Finding the biaxial strain in the (001) plane that gives ScTaO4 (Cmc2_1) the right minimum direct gap

To settle which biaxial strain in the (001) plane yields a minimum direct gap of 3.34 eV for ScTaO4 (Cmc2_1), within 0.02 eV, a series of PBE calculations was run in CP2K 2026.2. The structures themselves were not optimized in this step but had already been relaxed with PBEsol. Because runs can only be performed at 0, +1, +2 and +3 %, the question comes down to choosing among these settings.

At 0 %, the opening run comes out at 3.50 eV. The search began at the edge of the range, where the result turned out too high. That narrowed the options to settings on one side only, and the following run, with +2 %, gives 3.15 eV. A linear estimate from the last two runs points to roughly +0.9 %, so the next run uses the nearest available setting, +1 %, and yields 3.33 eV. That falls inside the tolerance, which brings the search to a close.